Task: find the biaxial strain in the (100) plane at which SiSe2 (Ibam) has a density of 3.87 g/cm³ ± 0.01 g/cm³, using PBE+D3(BJ) in ABINIT. You can run the calculation at -1.5, -0.75, 0, +0.75 and +1.5 %, but at no other setting.

At 0 %, the first result is 3.83 g/cm³. The current result is too low. Because stretching a crystal usually lowers its density, the step goes to -1.5 %. It gives 3.91 g/cm³. The linear estimate from the last two runs is about -0.75 %, so the next run is at -0.75 %, the closest available setting: 3.87 g/cm³. That meets the target 3.87 g/cm³ within the tolerance. Search complete after three runs.